Setting the band gap of CuI (zinc blende) by varying the volume per atom

The aim here is to find the volume per atom at which the band gap of CuI (zinc blende) comes to 9.85 eV, within 0.01 eV. Each step is an HF calculation run in VASP 6.6.1. Calculations are available only at 26.188, 26.745, 27.302, 27.859 and 28.417 Å³, so the answer has to be one of these settings.

The search opens with a run at 28.417 Å³, which gives 9.81 eV. Starting from the end of the range gave a value that was too low. That leaves settings on one side only. With 27.859 Å³ the result is 9.85 eV. Since this is within the tolerance of the target value, the search is complete after two runs.